The aim is to find the biaxial strain in the (0001) plane at which the density of AlN (wurtzite) comes to 3.11 g/cm³, within 0.01 g/cm³. Calculations with rev-vdW-DF2 in CP2K are used for this. Runs may be made at 0, +1.2, +2.4 and +3.6 %. No other settings are possible.

At +3.6 %, the first calculation yields 3.06 g/cm³.

It is known that stretching a crystal usually lowers its density. With the current value too low, this points to +1.2 % as the next setting, which gives 3.16 g/cm³.

The last two runs, joined by a straight line, point to about +2.4 %. At +2.4 %, the nearest setting available, the result is 3.11 g/cm³.

The result lies within the tolerance of the target value, so the search is complete after three runs.